# Screening point defects in crystals that contain nitrogen by maximum gap near the Fermi level

Of 11 point defects in crystals that contain nitrogen, I want the one whose maximum gap near the Fermi level is 3.62 eV, within 0.10 eV. Calculations with GFN1-xTB in tblite 0.8.0 are done for one candidate at a time.

For each candidate, the table below lists the distance to the site's neighbours from earlier calculations.

```
candidate  crystal structure                                                               defect  mean distance to neighbours (Å)
B2AsN                  P-4m2                                                                25% S                           1.9206
GaB4P2N3                 R3m                                           Zn-doped, cell of 40 atoms                           2.0098
Si2GeN4                   Cc                                           Ga-doped, cell of 28 atoms                           1.9655
Si5GeN8                 R-3m                                           Sb-doped, cell of 28 atoms                           2.1744
B2PN                   P-4m2                                            C-doped, cell of 32 atoms                           1.6290
BN                      Fmm2  O-doped, +0.75% biaxial strain in the (010) plane, cell of 24 atoms                           1.4889
B6PN5                   P31m                                                                25% C                           1.6161
AlB5N6                    Cm                                            C-doped, cell of 48 atoms                           1.6207
Si5PbN8                 R-3m                                            C-doped, cell of 28 atoms                           1.9916
Si5SnN8                   Pm                                                              12.5% O                           1.6829
B3PN2                 Cmc2_1                                                             5.56% Si                           1.8514
```

For point defects in crystals that contain nitrogen, those whose distance to the site's neighbours is larger have mostly had a maximum gap near the Fermi level that is smaller, according to earlier results. That guides which candidate comes next. First candidate: C-doped B2PN, with a maximum gap near the Fermi level of 2.79 eV. Since the value is too low, a smaller distance to the site's neighbours is needed. O-doped BN has 1.4889 Å and gives 3.66 eV. So this is the crystal that fits the target of 3.62 eV. The search ends after two runs.